The aim was to find the biaxial strain in the (0001) plane at which the Fermi velocity of Al2Cu (P-3m1) reached 10.36 ×10⁵ m/s, within 0.04 ×10⁵ m/s. This was answered with LDA calculations in CP2K 2026.2. The set of settings was fixed in advance at -2, -1, 0 and +1 %, so runs could be made at these values only.

The first run, at -2 %, gave 11.11 ×10⁵ m/s.

After the first run at an extreme setting gave a value that was too high, the search was limited to settings on one side. The result for -1 % was 10.95 ×10⁵ m/s.

The direction was right but the step too short. The next run, at 0 %, gave 10.67 ×10⁵ m/s.

From the last two runs, a linear estimate pointed to about +1.1 %. At +1 %, the nearest setting available, the result was 10.34 ×10⁵ m/s.

The result fell within the tolerance, and no further runs were needed.

Each run described above appears below, in the order in which it was made.

```
strain (%)  mean Fermi velocity (×10⁵ m/s)
-2                                   11.11
-1                                   10.95
0                                    10.67
1                                    10.34
```